The question addressed is which of 10 sheets that contain gallium has a minimum direct gap of 2.075 eV, within 0.050 eV. The minimum direct gap is calculated one candidate at a time with MS2 in GPAW.

For each candidate, the mean nearest-neighbour distance has been determined in earlier calculations. These values are collected in the table below.

```
candidate  mean nearest-neighbour distance (Å)
GaInTe2                                  2.673
GaInSe2                                  2.555
GaGeTe                                   2.512
Ga2SeS                                   2.409
GaSbSe3                                  2.664
GaIn3Se4                                 2.571
GaIn3S4                                  2.452
GaSe                                     2.456
GaN                                      1.876
GaIn3Te4                                 2.714
```

In choosing candidates, use is made of earlier results for sheets that contain gallium, in which a smaller minimum direct gap was mostly found where the mean nearest-neighbour distance was larger.

1. A first calculation was made for GaSe, giving 2.595 eV.
2. Since the result was too high, GaIn3Te4 was chosen next for its larger mean nearest-neighbour distance of 2.714 Å. A value of 1.747 eV was obtained.
3. A straight line through the last two results puts the target at a mean nearest-neighbour distance of about 2.614 Å. Of the remaining candidates, GaIn3Se4 comes nearest (2.571 Å), and it gave 2.067 eV.

This is the crystal that was looked for, and no further candidates are examined. In total, three runs were required.